In this example, runs with LDA in VASP are made at different settings of share of Mn replaced by W until the lattice parameter c of Mn2CoNi (Pmmm) lies within 0.0300 Å of 5.2286 Å. The admissible settings are 0, 50, 75 and 100 %, and no values between them are computed.

We begin at 50 %, which yields 4.9568 Å. The target is higher than this. A second run, at 0 %, is needed to see in which direction to proceed, and it gives 4.7329 Å. The value moved away from the target, so the direction is reversed. At 75 % the result is 5.1073 Å. A straight line through the last two points puts the target near 99 %. We run at 100 %, the nearest available setting, and obtain 5.2481 Å. This is within the tolerance, so the search ends.